For BaO (rock salt), we vary the pressure and calculate the band gap with PBE0@PBE in GPAW 26.7.0 until it meets 4.224 eV, within 0.008 eV. All calculations use structures relaxed beforehand with r2SCAN. Only the settings 0, 1, 2 and 4 GPa are available for runs.

The search begins at 4 GPa, with a result of 4.139 eV.

Because the first run already sits at an extreme setting and its value is too low, the search can only move in one direction. The next run takes 2 GPa and yields 4.220 eV. The result matches the target of 4.224 eV within the tolerance, and the search stops after two runs.